## Finding the pressure that gives GaIn3TeSe3 (P3m1) a chosen maximum zone-centre phonon frequency without LO shift

This section determines the pressure that brings the maximum zone-centre phonon frequency without LO shift of GaIn3TeSe3 (P3m1) to 247.1 cm⁻¹ within 0.7 cm⁻¹. The calculations use PBE+D3(BJ) in VASP. We can run the calculation only at 0, 0.5, 1 and 2 GPa.

A first calculation at 1 GPa returns 253.9 cm⁻¹. This value is too high, and one run does not tell us which way to go, so we add a second run at 2 GPa. It gives 260.2 cm⁻¹.

Drawing a straight line through the last two results, we expect the target at about -0.08 GPa. The nearest setting we can use is 0 GPa, which yields 247.0 cm⁻¹. The result is close enough to the target of 247.1 cm⁻¹, so no further run is needed.